### Tuning the density of ZrTa5C6 (P-3m1) by strain along [11-20] under uniaxial stress

The aim is to find the strain along [11-20] under uniaxial stress at which the density of ZrTa5C6 (P-3m1) reaches 13.065 g/cm³, within 0.010 g/cm³. This is determined by a series of PBEsol calculations in the unnamed code. Within this study, a crystal can be evaluated at -1, 0, +1 and +2 % only.

At -1 %, the initial calculation yields 13.267 g/cm³.

The result up to this point is too high. Given that stretching a crystal usually lowers its density, the setting +1 % is examined next. It gives 13.130 g/cm³.

According to a linear estimate based on the last two runs, the target should be met at about +1.9 %. At +2 %, the nearest setting that can be used, the result is 13.063 g/cm³.

This agrees with the target of 13.065 g/cm³ within the tolerance, and the search ends after three runs.